We search 11 crystals of space group P3m1 that contain nitrogen for one with a longitudinal speed of sound of 6.51 km/s, within 0.10 km/s. One candidate at a time is calculated with PET-MAD-S 1.6 in UPET.

The mean atomic mass is known for all candidates and is given below.

```json
[
  {"candidate": "Hf2VCN2", "mean atomic mass (u)": 75},
  {"candidate": "Ti2VCN2", "mean atomic mass (u)": 31},
  {"candidate": "Al4In2PN5", "mean atomic mass (u)": 37},
  {"candidate": "TiTa2Nb3N6", "mean atomic mass (u)": 64},
  {"candidate": "YAlN2", "mean atomic mass (u)": 36},
  {"candidate": "AlGa2AsN2", "mean atomic mass (u)": 45},
  {"candidate": "Zr2VCN2", "mean atomic mass (u)": 46},
  {"candidate": "Ti3VAl2N2", "mean atomic mass (u)": 35},
  {"candidate": "AlGaBN3", "mean atomic mass (u)": 25},
  {"candidate": "TiWCN", "mean atomic mass (u)": 64},
  {"candidate": "In6SbAs3N2", "mean atomic mass (u)": 89}
]
```

The choice is guided by earlier results for crystals of space group P3m1 that contain nitrogen. In these, the crystals with a higher mean atomic mass mostly have a lower longitudinal speed of sound.

We start with In6SbAs3N2, which gives 4.05 km/s. The value is short of the target, so a crystal with a lower mean atomic mass comes next. For AlGa2AsN2, with 45 u, the result is 6.21 km/s. Linear estimate: a mean atomic mass of about 39 u. Nearest candidate left: Al4In2PN5, with 37 u. Result: 7.18 km/s. The search stops after three runs without a result. According to the results so far and the guiding rule, the mean atomic mass of the wanted crystal should lie between 37 u and 45 u. No candidate left untried lies within this interval. The closest value came from AlGa2AsN2: 6.21 km/s.